This search concerns ZnSnSb2 (I-42d): which share of Sb replaced by P gives a density of 4.76 g/cm³, within 0.05 g/cm³? Each run is an r2SCAN calculation in VASP. We can only run the calculations at 0, 25, 50, 87.5 and 100 %.

The first run, at 50 %, gives 5.24 g/cm³. Too high so far. To learn which way to move, we add a run at 25 %, which gives 5.46 g/cm³.

This moved away from the target. We switch to the other side and run at 87.5 %, which gives 4.73 g/cm³. With 4.73 g/cm³ at 87.5 %, the target is met. In total we needed three runs.

For reference, here are all the runs from this search, in the order they were carried out:

| share replaced (%) | density (g/cm³) |
|---|---|
| 50 | 5.24 |
| 25 | 5.46 |
| 87.5 | 4.73 |